The lattice parameter a of Li2S (antifluorite) is to be brought to 5.936 Å, within 0.040 Å, by adjusting the share of Li replaced by Na. Each setting is calculated with PBEsol using VASP. Calculations are available only at the following settings: 0, 25, 50, 87.5 and 100 %.

Starting at 50 %, the result is 6.152 Å. Too high so far. To find out which way to move, a second run is made at 25 %, and it yields 5.941 Å. This is within the tolerance, and the search ends after two runs.